# Searching crystals that contain scandium for a target effective electron mass

We screened 11 crystals that contain scandium for an effective electron mass of 0.52 mₑ, within 0.05 mₑ, by calculating one candidate at a time with PBEsol in VASP. The following table lists the candidates together with their minimum direct gap, taken from earlier calculations.

```json
[
  {"candidate": "ScGa3C3", "structure": "P6_3/mmc", "minimum direct gap (eV)": 1.529},
  {"candidate": "Sc5GaIn2N8", "structure": "Cm", "minimum direct gap (eV)": 1.022},
  {"candidate": "ScAlN2", "structure": "I4_1/amd", "minimum direct gap (eV)": 0.934},
  {"candidate": "ScAl2InS6", "structure": "R3", "minimum direct gap (eV)": 2.084},
  {"candidate": "Sc4AsN3", "structure": "Cm", "minimum direct gap (eV)": 1.392},
  {"candidate": "Sc3C2Br", "structure": "P-3m1", "minimum direct gap (eV)": 0.451},
  {"candidate": "YSc2InO6", "structure": "R32", "minimum direct gap (eV)": 2.165},
  {"candidate": "ScIn3Cd2O8", "structure": "R-3m", "minimum direct gap (eV)": 1.498},
  {"candidate": "ScAlIn2O6", "structure": "R-3", "minimum direct gap (eV)": 2.417},
  {"candidate": "ScNb2InO8", "structure": "P2", "minimum direct gap (eV)": 3.380},
  {"candidate": "Sc2AlGaN4", "structure": "I-4", "minimum direct gap (eV)": 2.810}
]
```

The selection relied on a trend observed earlier for crystals that contain scandium: where the minimum direct gap was larger, the effective electron mass was mostly larger as well.

1. First, 0.88 mₑ was obtained for ScAl2InS6.
2. To lower the result, we selected ScIn3Cd2O8, whose minimum direct gap of 1.498 eV was smaller, and obtained 0.21 mₑ.
3. A linear estimate based on the last two results gave a minimum direct gap of about 1.769 eV. The candidate ScGa3C3, with 1.529 eV, was closest and resulted in 0.50 mₑ.

This value fell within the tolerance, so the crystal was accepted and the search was concluded.